The aim is to find, among 14 crystals that contain silicon, one with a density of 7.7 g/cm³, within 0.2 g/cm³. Candidates are calculated one at a time with PBE in CP2K. Each candidate's mean atomic mass is known beforehand and shown in the table below.

```json
[
  {"candidate": "Si11Sn", "structure": "Cm", "mean atomic mass (u)": 35.6},
  {"candidate": "Ni2SiGe", "structure": "Pmc2_1", "mean atomic mass (u)": 54.5},
  {"candidate": "Ni2Si", "structure": "antifluorite", "mean atomic mass (u)": 48.5},
  {"candidate": "Co3NiSi8", "structure": "I4/mmm", "mean atomic mass (u)": 38.3},
  {"candidate": "SiGeO4", "structure": "I4_1md", "mean atomic mass (u)": 27.5},
  {"candidate": "VMo2Si5Ge", "structure": "I4mm", "mean atomic mass (u)": 50.7},
  {"candidate": "NbWSiGe", "structure": "Pmm2", "mean atomic mass (u)": 94.4},
  {"candidate": "Ni4SiGe3", "structure": "Cm", "mean atomic mass (u)": 60.1},
  {"candidate": "CoPt3Si8", "structure": "Pmmm", "mean atomic mass (u)": 72.4},
  {"candidate": "HfSi2Ge3", "structure": "P3m1", "mean atomic mass (u)": 75.4},
  {"candidate": "Hf2VMoSi4", "structure": "Pmmm", "mean atomic mass (u)": 77.0},
  {"candidate": "CoIr2Si6", "structure": "I4/mmm", "mean atomic mass (u)": 68.0},
  {"candidate": "Pt4SiGe3", "structure": "Pm", "mean atomic mass (u)": 128.3},
  {"candidate": "ZrHf2SiO8", "structure": "I-4m2", "mean atomic mass (u)": 50.4}
]
```

Among crystals that contain silicon, a higher mean atomic mass has mostly gone with a higher density in earlier results. The search uses this as a guide. Starting with ZrHf2SiO8, the density comes out as 6.9 g/cm³. Too low. Next comes Ni4SiGe3, whose mean atomic mass is higher at 60.1 u, and it gives 7.3 g/cm³. Using a straight line through the last two results, the target mean atomic mass is about 69.8 u. Among the remaining candidates CoIr2Si6 is closest, at 68.0 u, and yields 7.7 g/cm³. This is within the tolerance of the target, so this crystal is the one sought.